To find the biaxial strain in the (0001) plane that brings the in-plane stress of ZnBeS2 (R3m) to 2.4 GPa (within 0.3 GPa), a series of MACE-MPA-0 calculations was run in MACE. Runs are available only at -1.6, -0.8, +0.8 and +1.6 %.

First, at +0.8 %: 1.3 GPa. At this stage the value is too low. Given that more stretching needs more tensile stress, +1.6 % is the setting to try. It returns 2.5 GPa. Since this is within tolerance, the search ends after two runs. An exact value of 2.4 GPa would correspond to roughly +1.533 %, interpolated between runs.